Target lattice parameter a of LaCuNCl (R3m): search over pressure

Calculations with PBE in GPAW 26.7.0 were used to determine the pressure at which the lattice parameter a of LaCuNCl (R3m) reaches 3.9411 Å, within 0.0070 Å. No settings other than 0, 1.5, 3 and 6 GPa were considered in the calculations.

At 0 GPa, the first run yields 4.0135 Å.

The next run used 3 GPa, which gave 3.9425 Å. This setting was chosen on the side indicated by physics, since pressure usually shortens the lattice parameters and the preceding value was too high. The target 3.9411 Å is thereby reached within the tolerance, and no further runs were made.